Search among crystals that contain tin by mean nearest-neighbour distance

Which of 11 crystals that contain tin has a mean nearest-neighbour distance of 2.009 Å, within 0.030 Å, is determined by calculating the mean nearest-neighbour distance for one candidate at a time with r2SCAN in the unnamed plane-wave code. The table below lists the known mean atomic mass of each candidate.

| candidate | structure | mean atomic mass (u) |
|---|---|---|
| Sn2Bi2O7 | Fd-3m | 69.76 |
| Si3Sn2Pb3 | Pm | 117.91 |
| Ca2TiSnO6 | Fm-3m | 34.27 |
| Ba2SnPbO6 | I4/m | 69.66 |
| Si7Sn | Cm | 39.41 |
| SnTeS | R3m | 92.79 |
| ZnSi2SnO7 | C2 | 32.02 |
| Nb3Ir3Si2GeSn | Pm | 110.29 |
| Ba3Sn2O7 | I4/mmm | 63.45 |
| TiCo2Sn | Heusler | 71.11 |
| AuPd2Sn | P-6m2 | 132.13 |

A trend is known from earlier results for crystals that contain tin: a higher mean atomic mass mostly goes with a larger mean nearest-neighbour distance. It is applied here to guide the choice.

Calculation of the first candidate, Si7Sn, yields 2.375 Å.

As the last value lies above the target, ZnSi2SnO7, with a lower mean atomic mass of 32.02 u, follows. It yields 1.695 Å.

From a straight line through the two most recent points, a mean atomic mass of about 35.43 u is expected to meet the target. Among those left, Ca2TiSnO6 (34.27 u) is nearest, and its result is 2.106 Å.

No crystal was found. The mean atomic mass sought was narrowed to the range from 32.02 u to 34.27 u by the results and the guiding rule, and no untried candidate falls within it. The closest value, 2.106 Å, was recorded for Ca2TiSnO6.